We determine the thickness of a film with (100) faces for which the mean nearest-neighbour distance of Al2Cu (C2/m) equals 2.5709 Å within 0.0030 Å, and we do so by running PET-MAD-S 1.6 calculations in UPET. Only the settings 4, 8, 11.9 and 15.9 Å are open to us for calculations.

We begin with a run at 8 Å, which gives 2.5389 Å. The result falls short of the target. To find the direction, we need a second run, and at 4 Å it gives 2.5044 Å.

Since the last step moves the result away from the target, we turn around and run at 15.9 Å. It yields 2.5699 Å. The search stops here, with three runs in total, because this value matches 2.5709 Å closely enough.